For TiCu (P4/nmm), the Fermi velocity should reach 4.03 ×10⁵ m/s, give or take 0.02 ×10⁵ m/s. The setting varied is the pressure, and each run uses PBEsol in GPAW 26.7.0. Runs are available only at the following settings: 0, 5, 10, 15 and 20 GPa.

The search starts at 0 GPa, which gives 3.81 ×10⁵ m/s.

The search started at one end of the range of settings. That first value was too low, so the search has to head the other way. Trying 10 GPa gives 4.04 ×10⁵ m/s.

This is close enough to 4.03 ×10⁵ m/s, so no further runs are needed.

An interpolation between the runs puts the point of exactly 4.03 ×10⁵ m/s at about 9.57 GPa.